**Identifying a crystal with a specified maximum zone-centre phonon frequency without LO shift among crystals of three elements**

Calculations with PBEsol in VASP 6.6.1 were used to find which of 13 crystals of three elements has a maximum zone-centre phonon frequency without LO shift of 483.8 cm⁻¹, within 20.0 cm⁻¹. We calculated one candidate at a time. For all candidates, the mean atomic mass is known in advance, as listed below.

```
candidate,structure,mean atomic mass (u)
CsRbI2,P-3m1,118.0
InBAs2,R3m,68.9
Ag2PdO2,Immm,70.8
TlAgS,Pnma,114.8
MgIr2O4,spinel,67.5
Al4Sb3P,P-43m,63.0
In4Sb3As,P-4m2,112.4
Cs4MoS4,P-43m,84.0
AgWO3,cubic perovskite,67.9
In2Ni3Pd,P-6m2,85.4
CsKSe,half-Heusler,83.7
CuAgSn2,P3m1,102.2
YTaO4,I4_1/amd,55.6
```

For crystals of three elements, earlier results indicate that the maximum zone-centre phonon frequency without LO shift is mostly lower where the mean atomic mass is higher. The choice of candidates follows this trend.

The first candidate was TlAgS, with a maximum zone-centre phonon frequency without LO shift of 276.9 cm⁻¹. With the result below the target, we turned to CuAgSn2, whose mean atomic mass of 102.2 u is lower. It yielded 187.8 cm⁻¹. CuAgSn2 did not follow the rule of thumb, since its result lay further from the target. The mean atomic mass is thus only a partial guide. To raise the result, the next candidate needed a lower mean atomic mass. Ag2PdO2, with 70.8 u, gave 475.7 cm⁻¹. It is therefore the crystal that was looked for. The search required three runs.